# Target band gap of Zr2Hf3S10 (C2/m): scan over strain along [010] under uniaxial stress

This search looked for the strain along [010] under uniaxial stress at which Zr2Hf3S10 (C2/m) had a band gap of 0.752 eV, within 0.004 eV. All runs used PBE+D3(BJ) in VASP 6.6.1. Runs could be carried out only at -1, 0, +1 and +2 %.

A first run was made at +2 %. It gave 0.778 eV. The opening run sat at one end of the range of settings, and its result was too high. That left settings on one side only, and the run at +1 % that followed gave 0.771 eV. Drawing a straight line through the last two results gave about -1.7 % for the target. The run at -1 %, the nearest possible setting, gave 0.698 eV. Because the runs at -1 % and +1 % lay on either side of the target, the calculation was repeated at 0 %, between them, giving 0.750 eV. That result was close enough to 0.752 eV, so the search stopped after four runs. Interpolating between the runs, exactly 0.752 eV would have been reached at about +0.10 %.